Setting the band gap of LiBiO3 (R-3c) through adjustment of the pressure

For LiBiO3 (R-3c), the pressure is sought at which the band gap equals 0.930 eV within 0.010 eV. The search uses PBEsol as implemented in the unnamed plane-wave code. It should be borne in mind that the workflow permits runs at 0, 2.5, 5 and 7.5 GPa alone.

Run one is made at 0 GPa and gives 0.708 eV. The first run was made at one end of the range of settings, and its value came out too low. Only settings on one side of it therefore remain, so 2.5 GPa was run next, giving 0.783 eV. A straight line through the last two runs reaches the target at about 7.4 GPa. The nearest available setting is 7.5 GPa, which gives 0.929 eV. This falls within tolerance, so the search is complete after three runs.